Calculations with PBEsol, run in VASP 6.6.1, are used to find the biaxial strain in the (111) plane that brings the static permittivity of CsH (CsCl type) to 16.8, allowing 0.2 either way. The calculations can only be run at a fixed set of settings, however: 0, +1, +2 and +3 %.

Starting at +2 %, we obtain 15.3.

Too low, then. Since one result says nothing about the direction of change, a further run follows at +3 %, producing 16.7.

This falls within the tolerance of the target, and the search ends after two runs.